Using PBEsol in the unnamed plane-wave code, we looked for the biaxial strain in the (100) plane at which the mean nearest-neighbour distance of Si5GeN8 (I-4) comes to 1.7701 Å, allowing a deviation of 0.0010 Å. Calculations are available only at 0, +1.5, +3 and +4.5 %, so the answer is limited to these settings.

We started at 0 %, which gives 1.7494 Å. It is known that stretching a crystal usually moves its atoms apart. As the value so far is too low, the search turned to +3 %, where the result was 1.7630 Å. A linear estimate from the last two runs points to about +4.6 %. We used +4.5 %, as near to this as possible, and found 1.7707 Å. The target, 1.7701 Å, is thus reached within the tolerance after three runs, and the search ends.

A complete list of these runs, in the order in which they were made, is given in the table that follows.

<table>
<tr><th>strain (%)</th><th>mean nearest-neighbour distance (Å)</th></tr>
<tr><td>0</td><td>1.7494</td></tr>
<tr><td>3</td><td>1.7630</td></tr>
<tr><td>4.5</td><td>1.7707</td></tr>
</table>